For CoNi7Si3Ge (Pm), the strain along [001] under uniaxial stress that brings the density to 8.07 g/cm³ within 0.01 g/cm³ was sought through calculations with PBEsol in VASP. The settings available for the runs are limited to -1.2, 0, +1.2 and +2.4 %.

A first run was made at 0 % and gave 8.04 g/cm³. Because stretching a crystal usually lowers its density, a value that is too low indicates on which side the next setting should lie. Accordingly, −1.2 % was tried, with a result of 8.07 g/cm³. The target of 8.07 g/cm³ was thus met within the tolerance, and no further runs were made.